Sought is the one among 13 crystals of four elements whose volume per atom equals 32.819 Å³ within 0.800 Å³. Each candidate is calculated in turn with PBE using VASP 6.6.1.

For each candidate, the table gives the known mean atomic mass.

| candidate | mean atomic mass (u) |
|---|---|
| KLaTeS (R3m) | 84 |
| BaGaNi2Si (I4mm) | 71 |
| Cd3HgTe3Se (Cm) | 125 |
| AlGa2InP4 (P-42m) | 51 |
| BiSbTe2Se (Pm) | 133 |
| Rb2KCrF6 (Fm-3m) | 38 |
| TaNbAsP (Pc) | 95 |
| GaInAsP (Pm) | 73 |
| ZrCdSeC (P3m1) | 74 |
| Hf2SiGeO8 (Cmmm) | 49 |
| Ba2NaLiP2 (P-62m) | 61 |
| SrCa2BiP (P4/mmm) | 82 |
| La2TiCrCo15 (R3m) | 66 |

For crystals of four elements, earlier results point to a trend: a higher mean atomic mass mostly comes with a larger volume per atom. The choice of candidates follows it.

The first candidate is KLaTeS, with a volume per atom of 34.183 Å³.

This is too high, so a crystal with a lower mean atomic mass comes next: SrCa2BiP, whose mean atomic mass is 82 u. It gives 32.630 Å³.

Since the result falls within the tolerance of the target, this crystal is the answer and the search ends.